Calculations with CHGNet 0.3.0 in the chgnet package are used to find the pressure at which the lattice parameter b of HfTi2Pb3O9 (Cmmm) comes to 16.9970 Å, within 0.0200 Å. Runs are possible at 0, 3, 6 and 12 GPa, and not at any setting in between.

The first run, at 0 GPa, gives 17.1435 Å. It is known that pressure usually shortens the lattice parameters. As the value obtained so far is too high, the search moves to 3 GPa, and the result there is 17.0065 Å. This meets the target of 16.9970 Å within the tolerance, and no further runs are needed.